# Locating a chosen electron affinity among films with (11-20) faces

Calculations with r2SCAN, carried out in the unnamed code for one candidate after another, are used to find which of 14 films with (11-20) faces has an electron affinity of 3.120 eV within 0.060 eV.

As a starting point, the band gap of each candidate is taken from earlier calculations and shown in the table.

\begin{tabular}{lrrr}
\hline
candidate & crystal structure & film & band gap (eV) \\
\hline
ZnInAsTe(11-20) & R3m & 8.6 Å & 1.4 \\
Sr2ScBiO6(11-20) & R-3 & 11.6 Å & 1.6 \\
ScAl6In2N9(11-20) & – & 10 Å, Sc at the surface & 1.9 \\
Pb5Te2Se2S(11-20) & R3m & 6.6 Å & 0.8 \\
SiGe(11-20) & P-6m2 & 5.9 Å, H-capped & 2.2 \\
CdCN2(11-20) & R-3m & 15.9 Å & 2.5 \\
MgO(11-20) & wurtzite & 8.3 Å & 3.7 \\
NaBiS2(11-20) & R-3m & 16.3 Å & 1.9 \\
ScGaCu2O4(11-20) & P-3m1 & 6.2 Å & 1.3 \\
InCuO2(11-20) & R-3m & 6.7 Å & 0.5 \\
Cd2PCl(11-20) & R3m & 10.8 Å & 1.2 \\
CdHgTeS(11-20) & R3m & 4.4 Å & 1.9 \\
KHgAs(11-20) & P6\_3/mmc & 6.8 Å & 0.4 \\
ZnAlInO4(11-20) & R3m & 4.9 Å & 1.8 \\
\hline
\end{tabular}

Within films with (11-20) faces, earlier results show the electron affinity mostly falling as the band gap rises, so that a larger band gap points to a smaller electron affinity. This guides the selection.

The first candidate is ScAl6In2N9(11-20), whose electron affinity comes out at 2.661 eV.

With the last value too low, ScGaCu2O4(11-20) is taken next, as its band gap (1.3 eV) is smaller. The calculation yields 3.156 eV.

That matches the target of 3.120 eV within the tolerance, so this is the crystal that was looked for.